### Search over share of Te replaced by P for a target lattice parameter a in La2SbTe3 (P4/nmm)

The task is to find the share of Te replaced by P at which the lattice parameter a of La2SbTe3 (P4/nmm) reaches 4.4252 Å, within 0.0050 Å, using r2SCAN+D4 calculations in the unnamed code. The available settings were limited to 0, 4.17, 8.33 and 16.67 %.

Starting at 4.17 %, the calculation gives 4.4458 Å.
The result lies above the target. To find out which way to move, the next run is made at 8.33 %, which gives 4.4257 Å.
Here the target of 4.4252 Å is met within the tolerance, after two runs in total.